Finding the strain along [1-100] under uniaxial stress at which WMoC (P3m1) reaches a target volume per atom

The goal is a volume per atom of 12.025 Å³ for WMoC (P3m1), within 0.010 Å³, by adjusting the strain along [1-100] under uniaxial stress. The runs below were done with PBEsol in GPAW 26.7.0. The set of settings is fixed at -4.5, -3, -1.5 and 0 %, and runs outside that set are not possible.

The first run, at 0 %, gives 12.290 Å³. So far the result is too high, and because stretching a crystal usually gives it more volume, the search moves to -3 %. That run gives 12.111 Å³. From a straight line through the two most recent results, the target should be at about -4.4 %. The run at -4.5 %, as close as possible to that, gives 12.028 Å³. That is within tolerance of the target, so the search stops here.